This section searches for the biaxial strain in the (11-20) plane that gives ZrN (NiAs type) a volume per atom of 11.719 Å³, with a tolerance of 0.010 Å³. All runs use PBEsol, as implemented in VASP 6.6.1. The available settings are limited to -1.5, -1, -0.5 and 0 %.

The search begins at 0 %, with a result of 11.801 Å³. Given that stretching a crystal usually gives it more volume and that the present value is too high, the next run uses -0.5 %. Its result is 11.717 Å³. With this result inside the tolerance, the search is complete after two runs.